Let's find the pressure at which the density of Sc2AlGaO6 (Cm) hits 4.281 g/cm³, within 0.010 g/cm³. We use VASP with PBE for each run. The settings we can run are 0, 2.5, 5 and 7.5 GPa, and those are the only ones available to us.

At 0 GPa, our first calculation comes out at 4.113 g/cm³. The result is too low. It helps to recall that pressure raises the density. Following that, we try 5 GPa, which gives 4.279 g/cm³. This is close enough to 4.281 g/cm³, and we can stop after two runs.